# The density of states near the Fermi level of WSiGe (Cmmm) as a function of thickness of a film with (010) faces

We want to find the thickness of a film with (010) faces at which WSiGe (Cmmm) has a density of states near the Fermi level of 0.353 states/eV per atom, to within 0.009 states/eV per atom. The calculations use r2SCAN in the unnamed plane-wave code. Before these calculations, the crystal structures were relaxed with a different method, LDA. Only the settings 4, 8, 11.9 and 15.9 Å can actually be computed here.

We start at 4 Å and get 0.909 states/eV per atom. We started at the edge of the range and landed too high. From here the search can only go one way, so we try 11.9 Å. This gives 0.354 states/eV per atom. This lands close enough to 0.353 states/eV per atom, and we stop.